Tuning the mean nearest-neighbour distance of HfTi2N3 (I4/mmm) by biaxial strain in the (100) plane

This section searches for the biaxial strain in the (100) plane that brings the mean nearest-neighbour distance of HfTi2N3 (I4/mmm) to 2.096 Å, within 0.002 Å. All runs use PBE in CP2K. For this question, the available settings are -1.2, 0, +1.2 and +2.4 %, and we cannot compute any values in between.

We start at +2.4 % and obtain 2.141 Å. So far the result is too high. We know that stretching a crystal usually moves its atoms apart. This points to 0 %, which yields 2.113 Å. A straight line through the last two runs reaches the target at about -1.5 %. The nearest available setting is -1.2 %, which gives 2.096 Å. The result falls within the tolerance, so no further run is needed.

To keep track of the steps, the table below sets out every run in the order in which it happens.

| strain (%) | mean nearest-neighbour distance (Å) |
|---|---|
| 2.4 | 2.141 |
| 0 | 2.113 |
| -1.2 | 2.096 |